Among 8 crystals that contain oxygen, is there one whose bulk modulus comes to 36 GPa, within 7 GPa? The bulk modulus of each candidate is worked out in turn, using rVV10 in the unnamed plane-wave code.

Earlier calculations already give the volume per atom of each candidate, as the table below shows.

| candidate | structure | volume per atom (Å³) |
|---|---|---|
| SiGeSn2O8 | Immm | 10.774 |
| Cu2C2SN2O | Pm | 16.085 |
| SnSiO4 | Cmmm | 10.298 |
| WMoO6 | Pmn2_1 | 12.876 |
| TeH2C10O2F4 | P-1 | 12.152 |
| Pt2SeSO2 | Pm | 15.342 |
| La2MnCdO6 | R-3 | 13.349 |
| WO2 | P6_3/mmc | 11.749 |

Previous results for crystals that contain oxygen suggest a useful rule: where the volume per atom is larger, the bulk modulus is mostly lower. The search makes use of this. First up is TeH2C10O2F4: its bulk modulus comes out at 16 GPa. The last result is too low. Going to a smaller volume per atom means SiGeSn2O8, with 10.774 Å³, and its result is 202 GPa. A straight line through the last two points suggests a volume per atom near 12.004 Å³. Of those left, WO2 (11.749 Å³) comes closest, and yields 112 GPa. Here the search runs out of candidates. The guiding rule and the figures gathered over three runs suggest that the crystal in question ought to have a volume per atom between 11.749 Å³ and 12.152 Å³. None of the untried crystals falls within those bounds, however. The best result remains that of TeH2C10O2F4, at 16 GPa.